The question addressed here is at which biaxial strain in the (001) plane the density of LuInAu2 (Heusler) equals 13.473 g/cm³ to within 0.020 g/cm³. Calculations with SevenNet-l3i5 in SevenNet are used to answer it. The available runs are restricted to the settings -3, -1.5, 0, +1.5 and +3 %.

The search starts at 0 %, where the result is 13.667 g/cm³. The last value was too high. Because stretching a crystal usually lowers its density, the search continued at +1.5 %, where the value is 13.568 g/cm³. Drawing a straight line through the two most recent results gives about +2.9 % for the target. The run at +3 %, the nearest available setting, gives 13.465 g/cm³. This meets the target within the tolerance, and the search is concluded.